We searched 17 crystals of space group Pm for a mean nearest-neighbour distance of 1.888 Å (tolerance 0.030 Å), calculating one candidate after another with PET-OMat-S in UPET 0.3.1. The candidates with their known mean atomic mass:

```
candidate     mean atomic mass (u)
AlGa2BAs2N2                  44.39
CoNi7Si3Ge                   52.22
ScRh6C2S2                    68.23
Ni3IrSi3Ge                   65.65
MgCdCo2O4                    39.82
AlGa3In2P6                   54.30
Ni2PdPtGe4                   88.68
Al2GaIn5As8                  81.07
Cr3WO8                       38.98
La3LuO6                      68.77
SiGe5N8                      35.95
Cu3AgAs4S4                   60.54
Ni2IrRuSi4                   65.38
Si3C3N8                      16.60
AlGaSbAs                     73.35
Al2Ga7InAs10                 70.30
ZrHf2SiO8                    50.36
```

The choice is guided by earlier results for crystals of space group Pm: in these, a higher mean atomic mass usually comes with a larger mean nearest-neighbour distance.

1. The first candidate is ZrHf2SiO8, with a mean nearest-neighbour distance of 1.964 Å.
2. That is too high, so next is a crystal with a lower mean atomic mass: AlGa2BAs2N2, at 44.39 u. It gives 1.907 Å.

This is the crystal sought, so the search ends here.